Adjusting the biaxial strain in the (100) plane to obtain a chosen volume per atom for YNbSi2O8 (I-4)

The question addressed by these SevenNet-0+D3(BJ) calculations in SevenNet 0.13.0 is at which biaxial strain in the (100) plane the volume per atom of YNbSi2O8 (I-4) equals 10.123 Å³, within a tolerance of 0.020 Å³. Only the settings -0.75, 0, +0.75 and +1.5 % were available for the runs.

The first run, at 0 %, gives 10.088 Å³. At this point the result is too low. It is known that stretching a crystal usually gives it more volume. This points the search toward +1.5 %, where the value is 10.261 Å³.

The target lies between the results at 0 % and +1.5 %, so the next run is at +0.75 %, between the two. It gives 10.175 Å³. Both neighbouring settings, 0 % and +0.75 %, miss the tolerance, although the target of 10.123 Å³ lies between their results. The search therefore reports 0 % as the closest, with 10.088 Å³. Interpolating linearly between the two results gives an estimate of about +0.30 %.